Finding the biaxial strain in its plane at which Ga3TeSeS (single layer) reaches a chosen minimum direct gap

Our question concerns Ga3TeSeS (single layer): for which biaxial strain in its plane is its minimum direct gap equal to 1.7 eV, within a tolerance of 0.1 eV? We answer it by calculation, using VASP 6.6.1 with r2SCAN. It should be kept in mind that runs are possible at 0, +0.75, +1.5 and +3 % and at no other settings.

At 0 %, the calculated value is 2.2 eV. Since the first run sat at the edge of the available settings and its value was too high, the remaining settings all lie on one side. Of these, +1.5 % is tried next and gives 2.0 eV. If we draw a straight line through the last two runs, it meets the target at roughly +3.75 %. We therefore take the nearest available setting, +3 %, and obtain 1.7 eV. With this result the target is met within the tolerance. In total the search required three runs.